Can one of 8 crystals that contain scandium reach an effective hole mass of 1.977 mₑ? A match within 0.040 mₑ counts. We test candidates one after another with WC, run in Quantum ESPRESSO. The structures themselves were not relaxed here. That was done before, with PBEsol.

The minimum direct gap of every candidate is already known from earlier calculations. Here they are.

<table>
<tr><th>candidate</th><th>structure</th><th>minimum direct gap (eV)</th></tr>
<tr><td>ScGaN2</td><td>R-3m</td><td>2.84</td></tr>
<tr><td>ScInO3</td><td>R3m</td><td>2.20</td></tr>
<tr><td>LuScO3</td><td>R3m</td><td>3.57</td></tr>
<tr><td>MgScGaO4</td><td>R3m</td><td>3.26</td></tr>
<tr><td>Sc5Al2N7</td><td>C2/m</td><td>1.23</td></tr>
<tr><td>LaScO3</td><td>P3m1</td><td>3.78</td></tr>
<tr><td>ScGaO3</td><td>R3m</td><td>2.05</td></tr>
<tr><td>ScAlGaN3</td><td>I4mm</td><td>0.77</td></tr>
</table>

Among crystals that contain scandium, a larger minimum direct gap mostly goes with a larger effective hole mass, according to earlier results. The search uses this to pick the next candidate. ScAlGaN3 comes first. It gives 0.321 mₑ. To bring the value up, we need a larger minimum direct gap. LuScO3 has 3.57 eV and gives 0.896 mₑ. That is too low. So the next crystal should have a larger minimum direct gap. We pick LaScO3, with 3.78 eV. It gives 1.980 mₑ. This crystal is the one that was sought, and the search stops.